Calculations with r2SCAN+D3(BJ) in GPAW are used to find the biaxial strain in the (0001) plane at which W4Te3Se5 (P3m1) has a density of 9.155 g/cm³, to within 0.020 g/cm³. At settings other than -1, 0, +1 and +2 %, no runs could be done.

The search begins at 0 %, and the result there is 9.442 g/cm³. Up to this point the value was too high. It is known that stretching a crystal usually lowers its density, so the search moved to +2 % and obtained 9.164 g/cm³. This meets the target within the tolerance, which ended the search.